Screening crystals that contain phosphorus for a given mean nearest-neighbour distance

Which of 12 crystals that contain phosphorus has a mean nearest-neighbour distance of 2.710 Å, within 0.040 Å? The mean nearest-neighbour distance is calculated with PBE in Quantum ESPRESSO 7.5, one candidate at a time. The mean atomic mass of each candidate is already known. The table lists it.

| candidate | mean atomic mass (u) |
|---|---|
| SrLi2MgP2O8 (P-3) | 23 |
| ZrRuP (P-62m) | 74 |
| Zr6PC2N (R3) | 62 |
| Sc2Pb2P2C (P-6m2) | 83 |
| CsCrAsPTe7 (P1) | 108 |
| Li3PS4 (I-42m) | 23 |
| KPS3 (C2/m) | 33 |
| Ga7SbAs2P4 (R3m) | 63 |
| Ga3InSb3P (R3m) | 90 |
| BaP2 (P6/mmm) | 66 |
| FeNi2PO6 (R3) | 30 |
| Mn3GaP (Pm-3m) | 53 |

The choice follows a trend seen in earlier results for crystals that contain phosphorus. Those with a higher mean atomic mass mostly have a larger mean nearest-neighbour distance. Ga3InSb3P is calculated first. It gives 2.568 Å. This lies below the target. We therefore try CsCrAsPTe7, whose mean atomic mass is higher, at 108 u. Its result is 2.715 Å. This is the crystal that was looked for. The search took two runs.